Which of 11 crystals of space group R-3m has a band gap of 3.887 eV, within 0.100 eV? To answer this, the band gap is calculated candidate by candidate at the LDA level using ABINIT 10.8.3. The crystal structures had previously been relaxed with r2SCAN.

Each candidate is listed below together with its mean atomic mass, which is known beforehand.

```
candidate  mean atomic mass (u)
GaAl3N4                    25.8
Cs4HgP2                   113.5
InBiTe2                   144.8
Ag                        107.9
NaN3                       16.3
ScInTe2                   103.7
Sr2TeSe                    95.5
ZrNbN2                     53.0
Mg2TeSe                    63.8
NiRu                       79.9
Sc3GaN4                    32.6
```

Previous results for crystals of space group R-3m reveal an inverse correlation: those with a higher mean atomic mass mostly exhibit a smaller band gap. This informs the order of evaluation.

The initial calculation, for InBiTe2, returns a band gap of 0.000 eV. As this falls short of the target, a crystal with a lower mean atomic mass is chosen next: GaAl3N4, with 25.8 u, which gives 3.006 eV. Since the result lies below the target, the next candidate should have a lower mean atomic mass. The choice is NaN3 (16.3 u), giving 3.866 eV. This crystal therefore meets the criterion of 3.887 eV, and the search concludes after three runs.